The aim is to find, among 10 crystals of three elements, one whose maximum zone-centre phonon frequency without LO shift is 367 cm⁻¹ within 30 cm⁻¹. Candidates are done one at a time, with PET-MAD-S 1.6 in UPET.

The mean atomic mass of each candidate is already known:

```
candidate,mean atomic mass (u)
HfWO4 (P4/mmm),71.1
HfSi5Ge6 (P3m1),62.9
KSrN (P4_2/mmc),46.9
SrHfCl2 (P-3m1),84.3
Ag2AuSb (P-3m1),133.6
Li2MgSn (P6_3/mmc),39.2
Pb5SeS4 (C2/m),124.3
LiNbO3 (P2_1/c),29.6
WSiO4 (Cmmm),46.0
Ge2Se3S (C2),69.0
```

Among crystals of three elements, those with a higher mean atomic mass mostly have a lower maximum zone-centre phonon frequency without LO shift. Earlier results show this. The search uses it.

The search starts with KSrN. The result is 503 cm⁻¹.

That is too high. The next candidate has a higher mean atomic mass. It is HfSi5Ge6, at 62.9 u, and it gives 404 cm⁻¹.

By a straight line through the last two results, the target lies near a mean atomic mass of 68.9 u. Ge2Se3S comes closest among the rest (69.0 u) and gives 357 cm⁻¹.

This is the crystal that was sought. The search ends.